Here is the search for an elastic constant C11 of 93.1 GPa, within 3.0 GPa, among 13 crystals that contain arsenic. Each candidate was calculated in turn with PET-OMat-S in UPET 0.3.1.

Earlier calculations already give the volume per atom of every candidate, listed below.

| candidate | structure | volume per atom (Å³) |
|---|---|---|
| SrVAs2 | I4/mmm | 22.01 |
| ZrHfAs3Se | P4mm | 19.50 |
| AlGa6Sb3As4 | R3m | 26.36 |
| In4As3P | P3m1 | 28.85 |
| Al4In2As5P | P3m1 | 20.00 |
| GaAs | Pa-3 | 21.94 |
| AlB2Sb2As | P3m1 | 20.20 |
| MnAuAs | P4/nmm | 18.07 |
| Al7As3P4 | R3m | 21.97 |
| CsHg4As3 | P4/mmm | 29.49 |
| GaIn4As3P2 | R3m | 27.23 |
| VPbAsN | P3m1 | 19.03 |
| In4As3P | R3m | 28.84 |

For crystals that contain arsenic, previous results suggest that the volume per atom and the elastic constant C11 mostly move in opposite directions. Candidates with a larger volume per atom should therefore have a lower elastic constant C11, and I chose on that basis.

AlB2Sb2As came first and gave 165.8 GPa. With the result too high, In4As3P (R3m) came next because of its larger volume per atom (28.84 Å³). It gave 91.6 GPa. This one fits, and the search ended after two runs.